# Screening silicon-doped crystals for a given maximum gap near the Fermi level

This section searches 13 silicon-doped crystals for a maximum gap near the Fermi level of 3.1 eV, with a tolerance of 0.1 eV. The maximum gap near the Fermi level of each candidate is computed in turn with Quantum ESPRESSO 7.5 at the PBEsol level.

For each candidate, the distance to the site's neighbours is already known from earlier calculations and is shown in the table.

```
candidate	crystal structure	defect	mean distance to neighbours (Å)
ScAl2GaN4	P3m1	Si-doped, cell of 32 atoms	1.799
MgGeAs2	I-42d	Si-doped, cell of 32 atoms	2.364
AlB2N3	I-4m2	Si-doped, cell of 30 atoms	1.751
AlGa2AsP2	P3m1	Si-doped, cell of 24 atoms	2.355
AlIn3As2P2	Pmm2	Si-doped, cell of 32 atoms	2.543
SrLaGaO4	I4mm	Si-doped, cell of 35 atoms	1.824
Al2BAsP2	I-4m2	Si-doped, cell of 30 atoms	2.363
YAl2InN4	P3m1	Si-doped, +3% biaxial strain in the (0001) plane, cell of 32 atoms	1.837
AlGaInP3	Imm2	Si-doped, cell of 30 atoms	2.477
GaPbBO4	Pnma	Si-doped, cell of 28 atoms	1.817
SrZn2P2	P-3m1	Si-doped, cell of 30 atoms	2.444
ScGaInN3	P3m1	Si-doped, cell of 24 atoms	2.028
ZrHf3O8	Pmm2	Si-doped, cell of 24 atoms	1.688
```

For silicon-doped crystals, earlier results indicate that the maximum gap near the Fermi level is mostly smaller when the distance to the site's neighbours is larger. This rule guided the next choice. Starting with Si-doped ZrHf3O8, the calculated maximum gap near the Fermi level is 4.0 eV. The value exceeds the target. Next is Si-doped ScGaInN3, whose distance to the site's neighbours is larger, at 2.028 Å. The result is 1.1 eV. A straight line through the last two results puts the target at a distance to the site's neighbours of about 1.794 Å. Of the crystals left, Si-doped ScAl2GaN4 comes nearest, at 1.799 Å, and gives 2.3 eV. Since the value is too low, the next candidate should have a smaller distance to the site's neighbours. Si-doped AlB2N3 (1.751 Å) is chosen and gives 3.0 eV. Since the result agrees with 3.1 eV, this crystal is the one that was looked for.